**Finding the pressure that gives NbS2 (P6_3/mmc) a chosen mean nearest-neighbour distance**

PBE+D3(BJ) calculations in GPAW are used to find the pressure at which the mean nearest-neighbour distance of NbS2 (P6_3/mmc) equals 2.4439 Å to within 0.0010 Å. Runs are available at 0, 2, 4, 6 and 8 GPa and at no other settings.

We begin at 4 GPa and obtain 2.4474 Å. The value obtained so far is too high. Since pressure usually brings the atoms closer together, the next run uses 8 GPa, which gives 2.4330 Å. With the target between the values at 4 GPa and 8 GPa, the next setting is 6 GPa, inside that range, and it yields 2.4400 Å. The search ends without a match. The target of 2.4439 Å falls between the results of 4 GPa and 6 GPa, which are adjacent among the available settings, yet neither comes within the tolerance. Of the two, 4 GPa is closer, at 2.4474 Å, and linear interpolation puts the target near 4.9 GPa.